# Picking a crystal by its volume per atom among crystals that contain barium

The goal: among 11 crystals that contain barium, find a volume per atom of 30.29 Å³. Within 0.70 Å³ is fine. The volume per atom comes from LDA, run in the unnamed plane-wave code, candidate by candidate.

Here's the mean atomic mass of each candidate. That part is known already.

\begin{tabular}{lr}
\hline
candidate & mean atomic mass (u) \\
\hline
BaLaZr2O6 (Fm-3m) & 55.47 \\
BaTi2SnO7 (Imma) & 42.16 \\
Ba2TiMoO6 (Fm-3m) & 51.45 \\
BaSe2 (C2/c) & 98.42 \\
BaCoO2 (P3\_121) & 57.07 \\
BaCaHf2O6 (I4mm) & 63.04 \\
Ba2ZrTiO6 (P4mm) & 50.97 \\
BaNbO3 (cubic perovskite) & 55.65 \\
BaSrZrHfO6 (Pmmm) & 59.07 \\
Ba2Se3S (Pc) & 90.61 \\
BaZrAl2O6 (R32) & 37.85 \\
\hline
\end{tabular}

Here is a useful trend. Among crystals that contain barium, when the mean atomic mass is higher, the volume per atom is mostly larger too. Earlier results show this. We follow it. We start with BaNbO3. Its volume per atom comes out at 13.20 Å³. That's below the target. We go for a higher mean atomic mass: BaSe2, with 98.42 u. Result: 30.71 Å³. That matches 30.29 Å³. This is the one. It took two runs.